## Band gap among crystals of space group F-43m

Which of 8 crystals of space group F-43m has a band gap of 0.96 eV, within 0.10 eV? The band gap is calculated for one candidate at a time, with PBE in VASP. The table below gives the mean nearest-neighbour distance for each candidate. The values come from earlier calculations.

```
candidate   mean nearest-neighbour distance (Å)
CsRbGeF6                                   2.14
LaTlCdMoO6                                 2.16
BaCaYAsO6                                  2.11
MgAu4Sn                                    2.94
LaSmCrGa6                                  2.68
Na2CdGe                                    3.07
SrCaFePbO6                                 2.12
BaNbCrPbO6                                 2.18
```

Earlier results for crystals of space group F-43m help here. In these, the band gap is mostly smaller when the mean nearest-neighbour distance is larger.

We begin with LaTlCdMoO6 and get 1.89 eV. This is too high, so we need a larger mean nearest-neighbour distance. BaNbCrPbO6 has 2.18 Å. Its result is 0.89 eV. This crystal matches the target. The search ends.